Question: at which pressure does the volume per atom of HfPbSO2 (Pmm2) reach 16.2 Å³, within 0.1 Å³? We answer this with PBE calculations in CP2K 2026.2. Runs can be done at 0, 4, 8 and 12 GPa and nowhere else. Any answer has to come from one of these settings.

Run 1 is at 4 GPa and gives 17.1 Å³. So far the result is too high. From physics, pressure lowers the volume per atom. The next setting is chosen on the side this points to. 8 GPa gives 16.6 Å³. Drawing a straight line through the last two results gives about 11.2 GPa. The next run is at 12 GPa, the nearest option. The result is 16.2 Å³. At 12 GPa, the result of 16.2 Å³ is close enough to 16.2 Å³. We stop here after three runs.